For Co3Te4 (Fd-3m), I searched for the biaxial strain in the (001) plane that gives a maximum atomic spin moment of 1.549 μB within 0.007 μB, using calculations with r2SCAN in VASP 6.6.1. All structures were taken from an earlier relaxation with PBE. I could only run the calculations at 0, +1, +2 and +3 %.

My first run, at 0 %, gave 1.397 μB. Since I had started at one end of the range and the result was too low, I could only move in one direction. I chose +1 % next, and it gave 1.448 μB. I drew a straight line through my last two results, which crosses the target near +3.0 %. The nearest setting available was +3 %, giving 1.546 μB. The result is within the tolerance, which ended the search after three runs.